Among 12 crystals of two elements, which one has an effective hole mass of 0.47 mₑ? The tolerance is 0.07 mₑ. Candidates are calculated one after another with r2SCAN in the unnamed code.

For each candidate, the minimum direct gap is already available from earlier calculations. These values are collected in the following table.

| candidate | minimum direct gap (eV) |
|---|---|
| HfSe2 (P4_2/nmc) | 0.586 |
| PbCl2 (Pnma) | 4.446 |
| AlN (wurtzite) | 4.880 |
| PbTe (rock salt) | 1.089 |
| ZnSe (P6_3mc) | 1.877 |
| BeTe (zinc blende) | 4.040 |
| CdSe (wurtzite) | 1.105 |
| SnO2 (rutile) | 1.768 |
| ZnO (P6_3mc) | 1.147 |
| HfO2 (Pca2_1) | 5.165 |
| ZnTe (zinc blende) | 1.790 |
| GeC (P6_3mc) | 3.511 |

Within crystals of two elements, the minimum direct gaps and effective hole masses from earlier results mostly rise together. A larger minimum direct gap thus points to a larger effective hole mass. This guides which candidate is tried next.

First, PbCl2 is calculated. The result is 1.91 mₑ.

The target is lower than this result. A candidate with a smaller minimum direct gap is therefore chosen. PbTe, at 1.089 eV, gives 0.12 mₑ.

From a linear estimate through the last two points, the target lies at a minimum direct gap of about 1.745 eV. SnO2, at 1.768 eV, comes closest and returns 1.43 mₑ.

A straight line through the last two results puts the target at a minimum direct gap of about 1.270 eV. Of the crystals left, ZnO comes nearest with 1.147 eV, and it gives 0.53 mₑ.

This crystal fulfils the target of 0.47 mₑ. The search is complete.